At which pressure does the lattice parameter c of LaRu3Si2 (P6/mmm) reach 3.5741 Å within 0.0030 Å? Determined by calculations with PBE in VASP 6.6.1. Only the settings 0, 4, 8 and 12 GPa are available for runs.

First run at 0 GPa gives 3.5929 Å. Current value: too high. Because pressure usually shortens the lattice parameters, the search moves to 8 GPa and obtains 3.5569 Å. A straight line through the last two results points to about 4.2 GPa. The nearest setting, 4 GPa, gives 3.5744 Å. That matches 3.5741 Å within tolerance, and the search stops here, after three runs.